Using PET-OMAD-S in UPET 0.3.1, I searched for the strain along [100] under uniaxial stress that brings the volume per atom of Cd3Te2Se (I-4m2) to 31.875 Å³, within 0.020 Å³. Runs can be done at -3.6, -2.4, -1.2 and 0 % and at no other setting.

The search began at 0 %, with a result of 32.117 Å³. The current value is too high. Stretching a crystal usually gives it more volume, so I chose -1.2 % as the next setting. It gave 31.997 Å³.

The last two runs put the target at about -2.4 % on a straight line. At -2.4 %, the nearest available setting, I got 31.866 Å³. Since this lies within the tolerance, no further runs were needed. The search took three runs in total.